**Finding a crystal with a given formation energy among crystals that contain titanium**

Of 9 crystals that contain titanium, one was sought with a formation energy of -0.9082 eV/atom, within 0.1000 eV/atom. The formation energy was calculated candidate by candidate, using r2SCAN in VASP.

The table below records the mean nearest-neighbour distance of the candidates, taken from earlier calculations.

\begin{tabular}{lr}
\hline
candidate & mean nearest-neighbour distance (Å) \\
\hline
KLaTi2O6 (I-42m) & 2.09 \\
TiV3O8 (P2/m) & 1.91 \\
TiNbO4 (Pmma) & 1.89 \\
HfTi2C3 (I4/mmm) & 2.15 \\
Zr3TiN4 (I4/mmm) & 2.24 \\
Ti6Nb2Si7Ge (Pmmm) & 2.60 \\
Ca2HfTiO6 (P4/mmm) & 2.11 \\
CaTi2PbO6 (Amm2) & 1.99 \\
Ba4ZrTiSn2O12 (I4/mmm) & 2.21 \\
\hline
\end{tabular}

For crystals that contain titanium, earlier results showed mean nearest-neighbour distance and formation energy rising together: where the mean nearest-neighbour distance was larger, the formation energy was mostly higher as well. The candidates were chosen accordingly.

1. First candidate: TiV3O8. Its formation energy came out as -2.8244 eV/atom.
2. Too low, so a crystal with a larger mean nearest-neighbour distance was taken next: Zr3TiN4 (mean nearest-neighbour distance 2.24 Å). It gave -1.9413 eV/atom.
3. From a straight line through the last two points, the target lay at a mean nearest-neighbour distance of about 2.63 Å. Ti6Nb2Si7Ge, at 2.60 Å, was the closest match left, and it gave -0.4617 eV/atom.

The search ended without a match. The results so far and the rule guiding the search indicated that the wanted crystal should have a mean nearest-neighbour distance between 2.24 Å and 2.60 Å, but none of the untried candidates fell in that range. The closest result was that of Ti6Nb2Si7Ge, at -0.4617 eV/atom.